Target: a band gap of 3.66 eV for SrHfO3 (cubic perovskite), within 0.01 eV, reached by adjusting the share of Sr replaced by Ba. Each run is a PBE calculation in VASP. The available settings are limited to 0, 25, 50 and 75 %.

The search begins at 0 %, which gives 3.74 eV.

The result from the first run, made at one end of the settings, is too high. The search is thus confined to one side, and 50 % follows. The value obtained is 3.66 eV.

This result lies within the tolerance, so no further runs are needed. Total: two runs.